Finding the strain along [100] under uniaxial stress that gives In3Cu4Sn (Pmm2) the wanted density

The target was a density of 8.07 g/cm³ for In3Cu4Sn (Pmm2), with a tolerance of 0.01 g/cm³, and the setting to find was the strain along [100] under uniaxial stress. All runs used PBE in VASP. I was limited to runs at -2, -1, 0, +1 and +2 %, so no intermediate settings were tried.

Starting at 0 %, I got 8.10 g/cm³.

The result so far was too high, and stretching a crystal usually lowers its density. That pointed to +2 % as the next setting, which gave 8.04 g/cm³.

From a linear estimate based on the last two runs, the target lay at about +1.0 %. I used +1 %, the nearest setting available, and got 8.07 g/cm³.

With that run inside the tolerance, the search was complete after three runs.

Here are all the runs described above, in the order I ran them:

```
strain (%)  density (g/cm³)
0                      8.10
2                      8.04
1                      8.07
```